The target is a density of 5.705 g/cm³ for GaInSb2 (Cm), with a tolerance of 0.020 g/cm³. The biaxial strain in the (100) plane is varied, and each setting is calculated with PET-OMAD-S in UPET 0.3.1. Only the values -2.4, -1.2, 0, +1.2 and +2.4 % can be sampled in the calculations.

The first run, at +1.2 %, gives 5.553 g/cm³.
The last value was too low. It is known that stretching a crystal usually lowers its density. This points to -1.2 % as the next setting. The run gave 5.746 g/cm³.
Since the target falls between the values at -1.2 % and +1.2 %, the next run is at 0 %. It gives 5.647 g/cm³.
The results for -1.2 % and 0 % lie on either side of the target of 5.705 g/cm³. These settings are neighbours. Neither is within the tolerance, so no setting fits. The nearest result is 5.746 g/cm³, from -1.2 %. Between the two, a straight line reaches the target at about -0.7 %.

The table below lists all runs in the order in which they were made.

```
strain (%)  density (g/cm³)
1.2                   5.553
-1.2                  5.746
0                     5.647
```